This search looks for the pressure that gives ZnHgSeS (R3m) a lattice parameter c of 20.1328 Å, within 0.0100 Å. Each run is a calculation with SevenNet-l3i5+D3(BJ) in SevenNet 0.13.0. Runs were possible at a fixed set of values, namely 0, 1, 2 and 4 GPa.

The first run, at 0 GPa, gives 20.3738 Å.

A known effect guides the next step: pressure usually shortens the lattice parameters. The value so far is too high. So the search moves to 1 GPa. That run gives 20.3030 Å.

The last two runs define a straight line. It hits the target at roughly 3.4 GPa. At 4 GPa, the nearest setting, the value is 20.1263 Å.

It lies within the tolerance of the target. No further run is needed.